Screening crystals that contain nitrogen for a target minimum direct gap

This memo tracks a search over 11 crystals that contain nitrogen. Target minimum direct gap: 1.80 eV, within 0.10 eV. Runs use LDA in GPAW, one crystal at a time.

Candidates and their known mean atomic mass:

```
candidate          mean atomic mass (u)
AlGa2N3 (I-4m2)                   34.74
Si3Ge3N8 (P-6)                    29.59
ScAl2GaN4 (P3m1)                  28.08
Al3InP3N (Pmm2)                   37.84
GaBN2 (P-4m2)                     27.14
Sc2AlN3 (P-3m1)                   26.49
GaInN2 (P-4m2)                    53.14
AlBPN (P3m1)                      20.69
MgMoN2 (P6_3/mmc)                 37.07
Y3ScGa2N6 (C2/m)                  44.60
Y5GaN6 (P-6m2)                    49.86
```

Earlier results on crystals that contain nitrogen are used here. In that group, the minimum direct gap is mostly smaller where the mean atomic mass is higher.

First candidate: Y3ScGa2N6. Its minimum direct gap is 1.19 eV. Too low. Next is a crystal with a lower mean atomic mass: MgMoN2, at 37.07 u. It gives 1.87 eV. This crystal fits the target 1.80 eV. The search ends here, after two runs.